Search for the share of Ti replaced by Cr at which TiN (rock salt) reaches a given lattice parameter a

The search looks for the share of Ti replaced by Cr that brings the lattice parameter a of TiN (rock salt) to 4.19 Å within 0.01 Å, using MACE-MPA-0 calculations in MACE 0.3.16. Only the settings 0, 25, 50 and 100 % are available for runs.

At 100 %, the first calculation gives 4.11 Å. The first run used an end of the available range and gave a value below the target. Only settings on one side remain, so 50 % is run next. It gives 4.13 Å.

Since the last step fell short, the next run goes on to 25 % and gives 4.19 Å. The tolerance is met, which completes the search after three runs.